Searching crystals of space group I-4 for a given volume per atom

The task is to pick from 8 crystals of space group I-4 the one whose volume per atom comes within 0.400 Å³ of 21.536 Å³. Calculations with PBEsol in GPAW 26.7.0 are run for one candidate at a time.

For each candidate we already know the mean atomic mass, as shown in the following table.

\begin{tabular}{lr}
\hline
candidate & mean atomic mass (u) \\
\hline
BeCdGe2As4 & 70.8 \\
Al2HgTe4 & 109.3 \\
GeSnTe4 & 117.0 \\
BeCdSi2As4 & 59.7 \\
NiCu2SnSe4 & 77.5 \\
Zn2GeSnP4 & 55.7 \\
MgCuAgSiSe4 & 67.5 \\
BaSrWMoO8 & 52.7 \\
\hline
\end{tabular}

The search is guided by a trend seen in earlier results for crystals of space group I-4. In these, the ones with a higher mean atomic mass mostly have a larger volume per atom as well.

The search opens with BeCdGe2As4, whose volume per atom is 22.249 Å³. This is too high, so we turn to a crystal with a lower mean atomic mass: MgCuAgSiSe4, whose mean atomic mass is 67.5 u. It gives 23.074 Å³. This time the rule of thumb fails: MgCuAgSiSe4 lies further from the target than before, so the mean atomic mass cannot be all that counts. The search continues. Since the result is too high, we choose BeCdSi2As4, whose mean atomic mass of 59.7 u is lower. The calculation gives 21.209 Å³. This is the crystal we were looking for, and it took three runs to find it.